# Searching crystals of space group P-6m2 for a given transverse speed of sound

We search 10 crystals of space group P-6m2 for a transverse speed of sound of 3.97 km/s, within 0.06 km/s, calculating one candidate after another with PBEsol in GPAW 26.7.0. The table shows the volume per atom of every candidate, taken from earlier calculations.

| candidate | volume per atom (Å³) |
|---|---|
| Ge3C | 17.375 |
| ZrMo3N4 | 10.247 |
| MgZnSe2 | 23.133 |
| Na6BiSb | 29.636 |
| VRuGe | 13.804 |
| Al2NiCu | 12.787 |
| TaRuGe | 15.084 |
| NbRuGe | 15.074 |
| Al2CuAg | 14.812 |
| Na2Be2SbAs | 20.650 |

Earlier results for crystals of space group P-6m2 show that those with a larger volume per atom mostly have a lower transverse speed of sound. We use this to choose the next candidate.

We start with Al2CuAg: 2.58 km/s.

The result falls short, so we pick Al2NiCu, whose volume per atom is smaller at 12.787 Å³. We get 3.46 km/s.

The linear estimate from the last two results is a volume per atom of about 11.613 Å³. Of those left, ZrMo3N4 is nearest at 10.247 Å³: 3.94 km/s.

This is the crystal we were after, found after three runs.